## Band gap of Sr2HfTiO6 (P4mm) as a function of biaxial strain in the (001) plane

Calculations in Quantum ESPRESSO 7.5 with PBEsol are used here. They should find the biaxial strain in the (001) plane at which Sr2HfTiO6 (P4mm) reaches a band gap of 2.556 eV, within 0.010 eV. Each run must use one of the listed settings. These are 0, +1.5, +3 and +4.5 %.

We start at 0 %. The result is 2.641 eV. At the end of the range, the first run gave a value that is too high. That leaves settings on one side only. Next is +1.5 %, which gives 2.560 eV. Close enough. The target of 2.556 eV is reached, and the search ends after two runs.